The goal is a crystal with a lattice parameter c of 12.2752 Å. A deviation of up to 0.1000 Å is accepted. There are 10 crystals of space group I-42d that contain sulfur to choose from. We calculate them one by one with PET-OMat-S in UPET. We already know the mean atomic mass of every candidate. The values are listed here.

```
candidate  mean atomic mass (u)
LiYS2                        40
AlCuS2                       39
Ga2SiS                       50
LiAlS2                       25
Hg2SeS                      128
Cd2SeS                       84
GaAuS2                       83
GeS2                         46
Zn2SeS                       60
CrS2                         39
```

Earlier work on crystals of space group I-42d that contain sulfur shows a trend. A higher mean atomic mass mostly comes with a larger lattice parameter c. The next candidate is chosen with this in mind. For LiAlS2, the first candidate, the lattice parameter c is 10.3044 Å. This is too low. So a crystal with a higher mean atomic mass is next: GaAuS2, with a mean atomic mass of 83 u. It gives 10.7600 Å. This lies below the target. We therefore try Hg2SeS, whose mean atomic mass is higher, at 128 u. Its result is 12.2574 Å. The crystal matches the target within the tolerance. The search ends.